The aim is to find, among 8 crystals of the CsCl type that contain aluminium, one with a maximum zone-centre phonon frequency without LO shift of 289 cm⁻¹, to within 2 cm⁻¹. The maximum zone-centre phonon frequency without LO shift is calculated with PBEsol in the unnamed plane-wave code, one candidate at a time.

The mean nearest-neighbour distance of each candidate, from earlier calculations, is listed below.

| candidate | mean nearest-neighbour distance (Å) |
|---|---|
| ScAl | 2.90 |
| AlNi | 2.48 |
| AlCo | 2.44 |
| LaAl | 3.25 |
| TiAl | 2.73 |
| AlIr | 2.59 |
| AlRu | 2.58 |
| MnAl | 2.52 |

For crystals of the CsCl type that contain aluminium, earlier data link a larger mean nearest-neighbour distance to a lower maximum zone-centre phonon frequency without LO shift in most cases, and this steers the selection.

A first calculation, for AlIr, gives 292 cm⁻¹.

The last result is too high, so a crystal with a larger mean nearest-neighbour distance comes next: ScAl, at 2.90 Å. It gives 290 cm⁻¹.

That matches the target of 289 cm⁻¹ within the tolerance, so this is the crystal looked for, found after two runs.